At which pressure does the lattice parameter c of Ga3BP2N2 (P3m1) reach 11.22 Å, within 0.01 Å? We answer this with r2SCAN calculations in the unnamed plane-wave code. Keep in mind that runs are possible only at 0, 3, 6, 9 and 12 GPa.

We begin with 0 GPa, which gives 11.32 Å. So far the result is too high. We know that pressure usually shortens the lattice parameters, and this tells us which side to move to. The next setting is 6 GPa, and it gives 11.22 Å. This is close enough to 11.22 Å, so the search is complete after two runs.